Determination of the biaxial strain in the (11-20) plane yielding a specified density for Ag2Au3Pd4Sn3 (P-3m1)

For Ag2Au3Pd4Sn3 (P-3m1), the biaxial strain in the (11-20) plane that brings the density to 12.25 g/cm³ within 0.02 g/cm³ was sought through calculations with PET-OMat-S in UPET. No settings other than -2.4, -1.2, 0, +1.2 and +2.4 % can be used in the calculations.

Initially, a value of 12.14 g/cm³ was obtained at 0 %.

Because stretching a crystal usually lowers its density, a value that is too low indicates on which side the next setting should lie. Accordingly, -1.2 % was tried, with a result of 12.26 g/cm³.

The target of 12.25 g/cm³ was thus met within the tolerance, and no further runs were made.